Matching a wanted elastic constant C12 within crystals that contain silver

Among 12 crystals that contain silver, one with an elastic constant C12 of 122.91 GPa, within 6.00 GPa, is sought. Candidates are calculated one at a time with PBEsol in the unnamed code.

Earlier calculations give the following values of formation energy for the candidates:

| candidate | structure | formation energy (eV/atom) |
|---|---|---|
| CdCuAgSiS4 | I-4 | -0.510 |
| TiZnCuAgS4 | I-4 | -0.722 |
| GaInAg2S4 | I-4 | -0.485 |
| In2CuAg | P3m1 | 0.146 |
| Ag2ClF | P4/mmm | -0.619 |
| AlCd2AgSe4 | I-42m | -0.571 |
| AlCuAgIr | P3m1 | -0.114 |
| LiAl2AgSe4 | I-4 | -0.819 |
| TiCuAgW | P4mm | 0.117 |
| Na3AgO2 | R-3m | -0.847 |
| Cu2AgIr | I-4m2 | 0.329 |
| AgRhIr2 | P3m1 | 0.148 |

For crystals that contain silver, earlier results link a higher formation energy mostly to a higher elastic constant C12. The search uses this to choose candidates.

The first candidate is AgRhIr2, with an elastic constant C12 of 180.27 GPa. The result is too high, so AlCuAgIr follows, with a lower formation energy of -0.114 eV/atom. It yields 123.29 GPa. The value falls inside the tolerance, so the search stops with this crystal.